Calculations with PBEsol in the unnamed code are used to determine the share of Ga replaced by In at which GaS (single layer) attains a mean nearest-neighbour distance of 2.352 Å, to within 0.006 Å. The calculations, however, can be carried out only at the settings 0, 25, 50, 75 and 100 %, and the answer must therefore be sought among these values.

At 100 %, the starting point, the result is 2.517 Å. The search began at an end of the available settings, where the result proved too high. With every remaining option on the opposite side, the natural next step was 50 %, and it produced 2.366 Å. This is closer, though not yet close enough, so we continue in the same direction to 0 %, where the result is 2.329 Å. Drawing a straight line through the last two points, one expects the target near 31 %. The run at 25 %, the nearest setting to this, yields 2.350 Å. This lies within the tolerance, and the search ends here.